For H4CN2O (P-42_1m), the pressure that brings the volume per atom to 7.65 Å³ within 0.08 Å³ was sought through calculations with HSE06+D3 in VASP. No settings other than 0, 2, 4 and 6 GPa can be used in the calculations.

Initially, a value of 8.87 Å³ was obtained at 0 GPa.

The result up to this point was too high. This, together with the fact that pressure lowers the volume per atom, led to 4 GPa being calculated next, and 7.68 Å³ was obtained.

The value agrees with the target of 7.65 Å³ within the tolerance, and the search was therefore stopped after two runs.